## Finding the biaxial strain in the (001) plane that gives NaCaAsO4 (Pnma) a chosen mean nearest-neighbour distance

The target is a mean nearest-neighbour distance of 1.9238 Å for NaCaAsO4 (Pnma), within 0.0010 Å. The setting to vary is the biaxial strain in the (001) plane. Each run uses PET-OMat-S in UPET 0.3.1. The available settings are 0, +1.5, +3 and +4.5 %. No others can be used.

A run at +4.5 % comes first. It returns 1.9314 Å. The value so far is too high. We know that stretching a crystal usually moves its atoms apart. The next setting is therefore +1.5 %. It gives 1.9160 Å. A straight line through the last two runs reaches the target at about +3.0 %. The nearest available setting is +3 %. It gives 1.9234 Å. The result is close enough to 1.9238 Å. No further run is needed.

All runs from the steps above are collected below in the order in which they were made.

| strain (%) | mean nearest-neighbour distance (Å) |
|---|---|
| 4.5 | 1.9314 |
| 1.5 | 1.9160 |
| 3 | 1.9234 |